# Search among crystals of space group R-3m for a target mean nearest-neighbour distance

Which of 9 crystals of space group R-3m has a mean nearest-neighbour distance of 2.589 Å, within 0.030 Å? The mean nearest-neighbour distance is calculated with HSE12s in the unnamed code, one candidate at a time.

Below, the known mean atomic mass is given for each candidate.

| candidate | mean atomic mass (u) |
|---|---|
| AlGaCu2O4 | 35.97 |
| Bi | 208.98 |
| CoPdO2 | 49.34 |
| NiAgO2 | 49.64 |
| Nb2CrMo3 | 87.61 |
| AlGaAu2O4 | 69.33 |
| Nb2Cr3Mo | 72.96 |
| AlGaAg2O4 | 47.06 |
| V2Ir3Ru3 | 122.72 |

Guiding the choice here is a trend from earlier results for crystals of space group R-3m, in which a higher mean atomic mass mostly comes with a larger mean nearest-neighbour distance. The search begins with CoPdO2, which gives 1.906 Å. Too low. Next comes Nb2CrMo3, whose mean atomic mass is higher at 87.61 u, and it gives 2.656 Å. The last two results, joined by a straight line, suggest a mean atomic mass near 84.19 u. Next is Nb2Cr3Mo (72.96 u), the closest remaining, with 2.595 Å. At 2.595 Å, Nb2Cr3Mo meets the target. In total, three runs were made.